## NiPt7 (P2/m): dependence of the in-plane stress on biaxial strain in the (001) plane

Target: an in-plane stress of 7.1 GPa (tolerance 0.8 GPa) for NiPt7 (P2/m), adjusted through the biaxial strain in the (001) plane. Method: PBEsol, VASP. Within this data set, the setting takes the values -2, -1, +1 and +2 % only.

At +1 %, the first calculation yields 3.8 GPa. Because more stretching needs more tensile stress and the present value is too low, setting +2 % was taken next. It gave 7.1 GPa. With this result inside the tolerance, the search is complete. It required two runs.